A volume per atom of 11.7 Å³, within 0.3 Å³, is the target. The 9 candidates are crystals that contain oxygen, and each is calculated individually with PBEsol in VASP. The candidates and their known mean atomic masses are listed below.

```
candidate      structure  mean atomic mass (u)
BaZrSeO2          P4/mmm                 67.90
MgZnO2             F-43m                 30.42
CaMg5GeSnO2         Amm2                 38.49
Hf2SiGeO8            I-4                 48.81
MnIn2O4           spinel                 49.80
ZnAl4CdO8           Amm2                 29.55
MnCd2O4           I4/mmm                 49.11
HfTi2GeO8          I-4m2                 39.57
Ba2CoSe2Cl2O6       Pnnm                 50.65
```

For crystals that contain oxygen, earlier results link mean atomic mass and volume per atom. Those with a higher mean atomic mass mostly have a larger volume per atom. This relation guides the choice.

1. BaZrSeO2 is calculated first. The result is 19.4 Å³.
2. The result is above the target. The next candidate, HfTi2GeO8, has a lower mean atomic mass of 39.57 u and gives 11.5 Å³.

The target was 11.7 Å³, and this result lies within the tolerance. This crystal is therefore the one that was sought.